This search looks for an effective hole mass of 2.6 mₑ, within 0.1 mₑ, among 9 crystals that contain iodine. Each candidate is calculated in turn with LDA in SIESTA. For each candidate, the band gap is known from previous calculations. These values are shown below.

\begin{tabular}{lrr}
\hline
candidate & structure & band gap (eV) \\
\hline
ScPbSe2I & I-4m2 & 0.768 \\
HfIN & R-3m & 0.711 \\
Cu2AuI3 & P3m1 & 0.647 \\
MgScTe2I & I-4m2 & 0.714 \\
Cs2ZrI5Br & I4mm & 1.348 \\
Cs2CdPbI6 & Fm-3m & 0.913 \\
Sr2IBr3 & P-6m2 & 3.164 \\
Li3Ag3I5Br & P3m1 & 1.336 \\
Zn2AsI & R3m & 0.311 \\
\hline
\end{tabular}

In earlier results for crystals that contain iodine, a larger band gap usually accompanies a larger effective hole mass. Candidates are chosen with this in mind.

The first candidate is ScPbSe2I. Its effective hole mass comes out as 2.3 mₑ.

The result is too low. We therefore pick a crystal with a larger band gap: Cs2CdPbI6, at 0.913 eV. It gives 0.4 mₑ.

Contrary to the trend, Cs2CdPbI6 takes us further from the target. This shows that the band gap does not decide everything. We continue. Since the value is below the target, we try Sr2IBr3, with a larger band gap of 3.164 eV. This gives 2.6 mₑ.

The search is complete after three runs, as this crystal meets the target within the tolerance.